This section follows a search for the biaxial strain in the (001) plane that gives KLaMg2O4 (P4/mmm) a volume per atom of 14.014 Å³, within 0.070 Å³, the volume per atom being calculated with PBEsol in VASP 6.6.1. The calculations, however, can be carried out only at the settings -3, -1.5, 0, +1.5 and +3 %, and the answer must therefore be sought among these values.

A first calculation at 0 % yields 14.495 Å³. It is known that stretching a crystal usually gives it more volume. With the current value too high, this fixes the side on which the search must continue, and the run with -1.5 % returned 14.156 Å³. The last step went the right way but not far enough, so the next run goes further, to -3 %. It gives 13.812 Å³. The search ends without a setting that meets the tolerance. The neighbouring settings -3 % and -1.5 % give results on either side of 14.014 Å³, but neither lies close enough to it. The nearer of the two is -1.5 %, with 14.156 Å³, and a straight line between the two results reaches 14.014 Å³ at about -2.1 %.